The task is to find, among 11 crystals that contain potassium, a crystal with a band gap of 1.7 eV within 0.2 eV. We calculate one candidate after another with PBE, using FLEUR MaX-R8.1. We first relax all structures with PBEsol and then carry out the calculations on them. Before the search, we collect the known mean atomic mass of every candidate in a table.

```
candidate	structure	mean atomic mass (u)
K2TaNbO6	P4/mmm	44.80
K3BrCl2	I4/mmm	44.68
KTiSe2	R3m	61.23
KMgBi	P4/nmm	90.79
KAlAgF5	Pmmm	33.62
K2AgSbCl6	Fm-3m	52.05
KHgSb	P6_3/mmc	120.48
KBiS2	R-3m	78.05
KAg3Se2	C2/m	86.77
RbKCl2	R-3m	48.87
RbK2Au3Sb2	R3m	124.76
```

To choose the next candidate, I rely on earlier results for crystals that contain potassium: those with a higher mean atomic mass mostly have a smaller band gap.

1. The first candidate is KAlAgF5, and its band gap is 3.2 eV.
2. With the result above the target, we turn to a higher mean atomic mass. The candidate KTiSe2 has a mean atomic mass of 61.23 u and gives 0.0 eV.
3. A straight line through the last two results places the target at a mean atomic mass of about 46.56 u. Of the remaining candidates, K2TaNbO6 comes closest (44.80 u), and it gives 1.6 eV.

That is close enough to 1.7 eV, and the search ends with this crystal.